Which share of N replaced by C gives Al2GaInN4 (Pm) a distance to the site's neighbours of 2.0266 Å within 0.0030 Å? Calculations with MACE-MPA-0 in MACE 0.3.16 answer this. Calculations are available only at 0, 6.25, 12.5 and 25 %.

The first run, at 0 %, gives 1.9763 Å. Too low a value from the first run, made at the outermost setting, leaves one side to search. Running 12.5 % next yields 1.9896 Å. The direction is right, so the search continues further, to 25 %, and obtains 2.0268 Å. This is within the tolerance, so the search ends after three runs. Interpolation between the runs puts the exact value of 2.0266 Å at about 24.93 %.

The table gives every run in the order of execution.

```
share replaced (%)  mean distance to neighbours (Å)
0                                            1.9763
12.5                                         1.9896
25                                           2.0268
```